**A crystal with a set formation energy, chosen from crystals of two elements**

One candidate at a time, rSCAN calculations in VASP give the formation energy of 10 crystals of two elements, with the aim of reaching -0.6199 eV/atom within 0.0600 eV/atom. For each candidate, the mean nearest-neighbour distance is already known from earlier calculations and is given below.

```
candidate    structure  mean nearest-neighbour distance (Å)
W3Mo              R-3m                               2.7314
TiO2          I4_1/amd                               1.9371
VRu          CsCl type                               2.5868
Mg3Sn       Cu3Au type                               3.1487
AlSb       zinc blende                               2.6771
IrMo              R-3m                               2.7463
InN            WC type                               2.3613
SiSb2             Pa-3                               2.7830
VC           rock salt                               2.0717
VN           NiAs type                               2.0606
```

The search is guided by earlier results for crystals of two elements, in which those with a larger mean nearest-neighbour distance mostly also have a higher formation energy.

The first candidate is Mg3Sn, and its formation energy comes out as -0.1342 eV/atom.

With the value too high, a candidate with a smaller mean nearest-neighbour distance follows. SiSb2, whose mean nearest-neighbour distance is 2.7830 Å, gives 0.2812 eV/atom.

Contrary to the rule of thumb, SiSb2 lies further from the target, which shows that the mean nearest-neighbour distance alone does not decide the result. The search goes on. With the value too high, a candidate with a smaller mean nearest-neighbour distance follows. InN, whose mean nearest-neighbour distance is 2.3613 Å, gives 0.4600 eV/atom.

The result for InN moved away from the target, against the rule of thumb, so the mean nearest-neighbour distance is not all that counts. The search continues. With the value too high, a candidate with a smaller mean nearest-neighbour distance follows. TiO2, whose mean nearest-neighbour distance is 1.9371 Å, gives -3.3882 eV/atom.

This is too low, so a crystal with a larger mean nearest-neighbour distance is next: VC, whose mean nearest-neighbour distance is 2.0717 Å. It gives -0.5861 eV/atom.

The crystal therefore meets the condition, and no further candidates need to be checked.